Searching crystals that contain aluminium for a target maximum zone-centre phonon frequency without LO shift

One candidate at a time, LDA calculations in VASP 6.6.1 give the maximum zone-centre phonon frequency without LO shift of 9 crystals that contain aluminium, with the aim of reaching 783 cm⁻¹ within 20 cm⁻¹.

Values of the volume per atom for all candidates come from earlier calculations and are shown here.

```json
[
  {"candidate": "TaAl2Ni (I-4m2)", "volume per atom (Å³)": 14.1},
  {"candidate": "Al3Sb2As (I-4m2)", "volume per atom (Å³)": 26.6},
  {"candidate": "AlBAs2 (R3m)", "volume per atom (Å³)": 17.8},
  {"candidate": "YAlN2 (P3m1)", "volume per atom (Å³)": 13.8},
  {"candidate": "AlCuAu (half-Heusler)", "volume per atom (Å³)": 15.9},
  {"candidate": "LaAlO3 (R-3c)", "volume per atom (Å³)": 10.5},
  {"candidate": "AlNi (CsCl type)", "volume per atom (Å³)": 11.4},
  {"candidate": "AlCuSeS (R3m)", "volume per atom (Å³)": 19.2},
  {"candidate": "LaLuAl2O6 (R32)", "volume per atom (Å³)": 10.1}
]
```

Since earlier results for crystals that contain aluminium show that those with a larger volume per atom mostly have a lower maximum zone-centre phonon frequency without LO shift, the volume per atom of each candidate offered a guide to where its maximum zone-centre phonon frequency without LO shift would lie.

For the first candidate, Al3Sb2As, the calculated maximum zone-centre phonon frequency without LO shift is 354 cm⁻¹. With the value too low, a candidate with a smaller volume per atom follows. TaAl2Ni, whose volume per atom is 14.1 Å³, gives 384 cm⁻¹. This is too low, so a crystal with a smaller volume per atom is next: LaLuAl2O6, whose volume per atom is 10.1 Å³. It gives 782 cm⁻¹. With this, the search has found the crystal it was looking for after three runs.